# Which share of Ni replaced by Fe brings MnCoNi6 (P4/mmm) to the wanted maximum atomic spin moment?

The task is to find the share of Ni replaced by Fe that brings the maximum atomic spin moment of MnCoNi6 (P4/mmm) to 2.55 μB, within 0.04 μB. Calculations with PBE in the unnamed plane-wave code answer it. At present the workflow accepts just the settings 0, 16.7, 50 and 83.3 %.

We start at 50 % and get 2.75 μB. This is too high, and one run does not show which way to go, so we make a second run at 16.7 %. It gives 2.91 μB. A straight line through the last two runs reaches the target at about 92 %. The nearest available setting is 83.3 %, and it gives 2.55 μB. The value is close enough to 2.55 μB, so no further runs follow.